The question is which of 15 crystals that contain tin has a formation energy of -3.00 eV/atom, within 0.10 eV/atom. The formation energy is calculated for one candidate at a time with r2SCAN in VASP 6.6.1. Here is the mean nearest-neighbour distance for each candidate, taken from earlier calculations:

```
candidate,mean nearest-neighbour distance (Å)
SiSnPbC (Pmm2),2.37
Na2BeSnSe4 (I-42m),2.45
MoSn (P2_13),2.68
SiGeSn2 (P2/c),2.57
SrCaHfSnO6 (F-43m),2.20
YNb2V4Sn6 (C222),2.84
Ni3Cu3Sn2 (R3m),2.56
Na2SnBiAsS6 (P3),2.52
MnNi6Sn (P4/mmm),2.52
Ba3NbSn2O9 (P-3m1),2.22
ZrHfSn2O6 (P4mm),2.09
Zn4SiSn3As8 (C2),2.44
Zn4SnS5 (R-3m),2.57
SiSn3Se7S (P1),2.40
NbV2SnO8 (Immm),1.97
```

To choose the next candidate, it helps that for crystals that contain tin a larger mean nearest-neighbour distance has mostly gone with a higher formation energy in earlier results. The first candidate, Na2SnBiAsS6, gives -0.66 eV/atom. Since the result is too high, I moved to a crystal with a smaller mean nearest-neighbour distance, namely SrCaHfSnO6 (2.20 Å), which gives -3.06 eV/atom. This crystal matches the target within tolerance, which ends the search.